Screening crystals of space group Cm that contain sulfur by minimum direct gap

Our goal is a minimum direct gap of 1.0 eV, within 0.1 eV, among 10 crystals of space group Cm that contain sulfur. We compute the minimum direct gap of one candidate after another with r2SCAN+rVV10 in VASP 6.6.1. The structures come from an earlier relaxation with PBE+D3(BJ).

We already know the mean atomic mass of every candidate, as the table shows.

```
candidate	mean atomic mass (u)
W4Se5S3	102.2
In2SeS	85.2
WMo2Se3S3	78.8
Ga3Se2S	66.5
In3Se2S	89.1
Al3Se2S	45.2
WMo3S8	60.7
Mo2TeS3	69.3
Bi4Te3S3	131.5
NbReSe2S2	83.5
```

For crystals of space group Cm that contain sulfur, earlier results link a higher mean atomic mass to a smaller minimum direct gap in most cases. We let this steer the search.

1. The first candidate is In3Se2S. It gives 0.8 eV.
2. Since the value lies below the target, we move to a lower mean atomic mass and take WMo2Se3S3, at 78.8 u. It yields 1.5 eV.
3. A straight line through the last two results puts the target at a mean atomic mass of about 86.2 u. Of the candidates left, In2SeS comes nearest (85.2 u), and it gives 0.9 eV.

The result lies within the tolerance of the target, which makes this the crystal we seek.